Using PBE in CP2K, we search for the pressure at which the lattice parameter c of Na2MgC2O6 (R-3) lies within 0.0400 Å of 16.2017 Å. The setting cannot be varied freely here, because results can be obtained at 0, 2.5, 5 and 7.5 GPa and at no other values.

A first calculation at 0 GPa yields 16.7786 Å.

So far the value is too high. Since pressure usually shortens the lattice parameters, the next setting should lie on the side that corrects this, and we therefore try 5 GPa, which gives 16.1827 Å.

This falls within the tolerance, and with it the search ends after two runs in all.

To hit 16.2017 Å exactly, interpolation between the runs suggests a setting of about 4.84 GPa.